# How to find the biaxial strain in the (0001) plane that gives BeTe (wurtzite) a wanted minimum direct gap

Here we search for the biaxial strain in the (0001) plane that gives BeTe (wurtzite) a minimum direct gap of 3.838 eV, with a tolerance of 0.010 eV, by running HSE06@PBE calculations in GPAW 26.7.0. The geometry of each crystal comes from an earlier relaxation with PBEsol, a separate method. Runs are available at -2.25, -1.5, -0.75 and 0 % and at no other settings.

A first calculation at -1.5 % yields 3.779 eV. This falls short of the target. To find out which way to move, we make a second run at -0.75 %, which gives 3.674 eV. From a linear estimate through the last two runs we get about -1.92 %, so we run at the nearest available setting, -2.25 %. It gives 3.832 eV. That is within the tolerance, and no further runs are needed.

The runs described so far are summarised below, in the order in which they were done.

\begin{tabular}{lr}
\hline
strain (\%) & minimum direct gap (eV) \\
\hline
-1.5 & 3.779 \\
-0.75 & 3.674 \\
-2.25 & 3.832 \\
\hline
\end{tabular}